The minimum direct gap of Si2GeN4 (P2_1/m) as a function of strain along [001] under uniaxial stress: locating a target value

We look for the strain along [001] under uniaxial stress that brings the minimum direct gap of Si2GeN4 (P2_1/m) to 3.574 eV, allowing a tolerance of 0.010 eV. The calculations use PBE in GPAW 26.7.0. Since calculations could be done at 0, +0.8, +1.6 and +2.4 % only, the question must be answered among these values.

The search opens with a run at 0 %, which gives 3.656 eV.

The first run used a setting at the end of the available range, and its result was too high. Only settings on one side therefore remain, and the next to try is +0.8 %, which gives 3.577 eV. The result is therefore acceptable and no further runs are needed.